At which volume per atom does the pressure of GaN (zinc blende) come to 8.3 GPa, within 0.6 GPa? Calculations with B3LYP in the unnamed plane-wave code answer the question. The data set contains runs at 11.215, 11.444, 11.673 and 11.902 Å³ only.

The search begins at 11.673 Å³, which gives 0.2 GPa. The value so far is too low. Since a smaller volume means a higher pressure, the search moves to 11.444 Å³, which gives 4.0 GPa.

A linear estimate from the last two runs puts the target near 11.18 Å³. We run at 11.215 Å³, the closest setting available, and obtain 8.2 GPa. With this result inside the tolerance, the search is complete.